This entry searches 10 films with (010) faces that contain sulfur for one with an electron affinity of 3.78 eV, within 0.07 eV. Candidates are calculated one by one with r2SCAN in VASP 6.6.1. Structures were relaxed with PBEsol before these calculations. Band gap for each candidate, from earlier calculations:

| candidate | crystal structure | film | band gap (eV) |
|---|---|---|---|
| K3S2Cl3O7(010) | – | 8 Å, S at the surface | 3.795 |
| Au2S3(010) | Fdd2 | 10.6 Å | 0.454 |
| BiSbTe2S(010) | Pm | 14.7 Å | 0.689 |
| BaSnS2(010) | P2_1/c | 18.0 Å | 2.040 |
| Al3GaS6(010) | Cm | 3.6 Å | 2.069 |
| NaBiS2(010) | Fdd2 | 8.7 Å | 1.139 |
| NaLiS2(010) | C2/m | 11.4 Å | 1.407 |
| Bi4Te3S3(010) | Cm | 4.2 Å | 1.645 |
| SnS(010) | Pnma | 4.0 Å | 1.465 |
| ZrS2(010) | P2_1/c | 12.7 Å | 1.047 |

For films with (010) faces that contain sulfur, earlier results indicate that the electron affinity is mostly smaller where the band gap is larger. The search uses this to decide which candidate to try. First candidate: NaLiS2(010), with 3.54 eV. Too low, so the search moves to a smaller band gap. NaBiS2(010) has 1.139 eV and gives 3.76 eV. This is the crystal searched for. The search ends.